**Choice of the pressure for a prescribed band gap of SrHfO3 (R3m)**

At which pressure does SrHfO3 (R3m) attain a band gap of 5.83 eV (tolerance 0.02 eV)? This is addressed with B3LYP calculations performed in VASP 6.6.1. The calculations used structures relaxed at the PBEsol level. Calculations are available only at the following settings: 0, 5, 10 and 20 GPa.

The first run, at 0 GPa, gives 5.74 eV. With the first result, obtained at the end of the range, lying below the target, the remaining candidates all lie on one side. 10 GPa follows and yields 5.78 eV.

From a straight line through the last two runs, the target lies at about 22.5 GPa. The run at 20 GPa, the closest available setting, gives 5.86 eV. Neither 10 GPa nor 20 GPa, two neighbouring settings whose results enclose the target of 5.83 eV, comes within the tolerance. 20 GPa is closest, with 5.86 eV. By linear interpolation, the target would be reached at about 16.2 GPa.